**Screening of crystals of space group P3m1 that contain arsenic for a target elastic constant C13**

From 9 crystals of space group P3m1 that contain arsenic, a crystal with an elastic constant C13 of 106.14 GPa, within 4.00 GPa, was sought. Each candidate was calculated individually with PET-OMat-S in UPET 0.3.1.

Values of the mean nearest-neighbour distance from earlier calculations are given for all candidates in the table that follows.

| candidate | mean nearest-neighbour distance (Å) |
|---|---|
| Cd2AsCl | 2.65 |
| Cr4MoAs4C | 2.35 |
| Ga3InSb2As2 | 2.60 |
| Al3BiSbAs | 2.61 |
| Al6SbAs5 | 2.50 |
| Al2GaAs2N | 2.20 |
| Al6Sb3As2P | 2.53 |
| Cs3SbAsCl9 | 2.80 |
| AlGa2AsP2 | 2.40 |

Earlier results for crystals of space group P3m1 that contain arsenic showed that those with a larger mean nearest-neighbour distance mostly had a lower elastic constant C13. This guided the choice of candidates. The search began with Al3BiSbAs, which gave 24.15 GPa. The result was too low, so a crystal with a smaller mean nearest-neighbour distance was chosen next: Cr4MoAs4C, with a mean nearest-neighbour distance of 2.35 Å. It gave 140.92 GPa. From the last two results, a straight line indicated a mean nearest-neighbour distance of about 2.43 Å. Of the crystals not yet calculated, AlGa2AsP2 (2.40 Å) was closest and gave 33.27 GPa. No further candidate was calculated. Taken together, the results and the search rule indicated mean nearest-neighbour distance between 2.35 Å and 2.40 Å for the wanted crystal, yet no untried candidate had a value there. Of all the results, that of Cr4MoAs4C came closest, with 140.92 GPa.